### Screening crystals of space group R3m for a chosen volume per atom

We now ask which of 9 crystals of space group R3m has a volume per atom of 32.753 Å³, within 0.600 Å³, calculating the volume per atom for one candidate at a time with PBEsol in Quantum ESPRESSO 7.5. For each candidate the mean atomic mass is already known, as the following table shows.

| candidate | mean atomic mass (u) |
|---|---|
| In5As2P3 | 81.69 |
| Y3AsSe3 | 82.65 |
| BeHg4Te4Se | 140.07 |
| Al3GaAs2N2 | 41.07 |
| Zn5Se2S3 | 58.10 |
| Al4InSb5 | 83.15 |
| Cd5Te4S | 110.45 |
| NbSiCN | 36.75 |
| CdHgS2 | 94.28 |

Our choice is guided by earlier results for crystals of space group R3m, in which a higher mean atomic mass mostly went along with a larger volume per atom.

1. The search opens with NbSiCN, whose calculated volume per atom is 9.362 Å³.
2. As the last result is too low, we pick Cd5Te4S, whose mean atomic mass of 110.45 u is higher, and find 32.337 Å³.

The result lies close enough to the target of 32.753 Å³, and this crystal is therefore the one sought.